**Which biaxial strain in the (110) plane brings InSb (zinc blende) to the desired strain normal to the plane**

The question was at which biaxial strain in the (110) plane the strain normal to the plane of InSb (zinc blende) comes to −0.973 %, within 0.100 %. I answered it by calculations with r2SCAN in GPAW 26.7.0. Please keep in mind that the runs are restricted to -1.6, -0.8, +0.8 and +1.6 %.

At −1.6 %, the first calculation gave 1.171 %.

With the result too high, I relied on the fact that a crystal that is stretched in a plane usually gets thinner across it. That points towards +0.8 %, which gave −0.519 %.

The last two runs, joined by a straight line, suggest about +1.44 %. At +1.6 %, the nearest setting available, the result was −0.996 %.

With this result the target is met within the tolerance, after three runs.